I looked for the pressure that brings the minimum direct gap of CaLi2SiO4 (I-42m) to 6.21 eV, within 0.02 eV, using PBE in SIESTA and trying one setting after another. Before these calculations, the structures were relaxed with PBEsol. Bear in mind that the calculations can be set up at 0, 2.5, 5, 7.5 and 10 GPa and at no other settings.

My starting point was 0 GPa, and the result there was 6.04 eV. Because the run at the end of the range already gave too low a value, the remaining candidates all lay on one side of it. Of those, 5 GPa was next, and it gave 6.31 eV. From a linear estimate based on the last two runs, the target should lie near 3.1 GPa, so I went to the nearest available setting, 2.5 GPa, and got 6.21 eV. Since this lies within the tolerance, the search was complete after three runs.